## Identifying a crystal with a given electron affinity among films with (110) faces

Objective: one of 12 films with (110) faces with an electron affinity of 2.1 eV, to within 0.1 eV. Method: HSEsol in VASP 6.6.1, one candidate per run. Crystal structures were relaxed beforehand with PBEsol.

The band gap of the candidates, known from previous calculations, is listed below.

```
candidate     crystal structure                     film  band gap (eV)
LaTaN2O(110)               Fmmm                   11.2 Å            2.1
NaI(110)              rock salt                    4.5 Å            4.4
Pb2SeS(110)              P4/mmm                    9.0 Å            1.1
MgZn2O3(110)                  –   9 Å, Mg at the surface            2.3
AgBr(110)                     –  14 Å, Ag at the surface            1.9
In2SbAs(110)                  –   9 Å, Sb at the surface            1.2
PbSe(110)             rock salt                    4.3 Å            2.1
MgSiAs2(110)              I-42d                    4.2 Å            1.7
PbS(110)              rock salt                   12.5 Å            1.5
In2AsP(110)                   –    9 Å, P at the surface            1.5
Ga2BiSb(110)                  –   9 Å, Sb at the surface            0.7
ZnSe(110)           zinc blende                   10.0 Å            2.8
```

Previous results for films with (110) faces establish a tendency for the electron affinity to be smaller where the band gap is larger. The search makes use of this.

1. Starting with PbS(110), the electron affinity is 3.4 eV.
2. Since the result is too high, the next candidate has a larger band gap. NaI(110), with 4.4 eV, gives 2.1 eV.

This crystal is therefore identified as the one sought, and no further candidates are examined.